A target mean nearest-neighbour distance of 2.5529 Å for Al3Sb2As (P3m1), within 0.0004 Å, is approached by varying the shear strain between [0001] and [1-100], with each run computed using PBEsol in GPAW 26.7.0. The search was confined to the discrete settings 0, +1.5, +3 and +4.5 %.

An initial run at 0 % yields 2.5614 Å.

The value from the first run at an extreme setting was found to be too high, which left settings on one side only. +3 % was taken next and gave 2.5555 Å.

A linear estimate from the last two runs places the target near +4.3 %, so the closest available setting, +4.5 %, is used next and yields 2.5529 Å.

The target of 2.5529 Å is thus met within the tolerance, and no further runs were required.

The runs are summarized below in chronological order.

```
strain (%)  mean nearest-neighbour distance (Å)
0                                        2.5614
3                                        2.5555
4.5                                      2.5529
```